### Mg6ZnO7 (R-3m): matching a target mean nearest-neighbour distance by varying the biaxial strain in the (11-20) plane

The task was to set the biaxial strain in the (11-20) plane so that Mg6ZnO7 (R-3m) had a mean nearest-neighbour distance of 2.128 Å, within 0.001 Å. Calculations with PBE in VASP answered it. Runs were possible only at -0.5, 0, +0.5 and +1 %.

We started at 0 %. The result was 2.125 Å.
So far the result was too low. It is known that stretching a crystal usually moves its atoms apart. That pointed to +0.5 % as the next setting. The run gave 2.128 Å.
That fell within the tolerance. No further run was needed.